## Screening of single layers with respect to electron affinity

The aim was to find which of 10 single layers has an electron affinity of 3.81 eV to within 0.05 eV. Candidates were calculated one after another with GPAW 26.7.0 at the MS2 level. The structures used here were obtained from a preceding relaxation with PBEsol. The following table lists the candidates together with their band gap, taken from earlier calculations.

| candidate | band gap (eV) |
|---|---|
| Bi2Se3 | 1.32 |
| P | 1.27 |
| CrGeTe3 | 0.34 |
| CrSiTe3 | 0.62 |
| HfSeS | 0.92 |
| ZrPtSe4 | 0.33 |
| SnBi2Te4 | 0.78 |
| TiS2 | 1.04 |
| MgZnCl4 | 5.49 |
| MoS2 | 1.79 |

For single layers, earlier results indicate that the electron affinity is mostly smaller when the band gap is larger. This relation was applied in selecting the candidates.

The calculation for Bi2Se3, chosen as the first candidate, yielded 4.37 eV.

The value being above the target, the next candidate was MoS2, which has a larger band gap (1.79 eV). It gave 4.30 eV.

Fitting a straight line to the last two results pointed to a band gap of about 5.08 eV. Next was MgZnCl4, with 5.49 eV, the nearest available. Result: 2.60 eV.

The search did not yield the wanted crystal. According to the rule followed and the results collected, its band gap should lie between 1.79 eV and 5.49 eV. No candidate that remains untried has a band gap in this interval. The closest result was obtained for MoS2, for which 4.30 eV was computed.